Goal: the strain along [100] under uniaxial stress that brings the mean nearest-neighbour distance of NiPt3Si3Ge (Pm) to 2.3741 Å, within 0.0005 Å. Each run is a calculation with PBEsol in the unnamed plane-wave code. The setup allows runs at -2, -1, 0, +1 and +2 %, with no settings in between or beyond these.

First run: at 0 %, the value is 2.3786 Å.

The value so far is too high. Since stretching a crystal usually moves its atoms apart, the next run moves to -1 %, which gives 2.3762 Å.

A straight line through the last two runs reaches the target at about -1.9 %. The nearest available setting is -2 %, which gives 2.3741 Å.

That is close enough to the target of 2.3741 Å, and the search stops after three runs.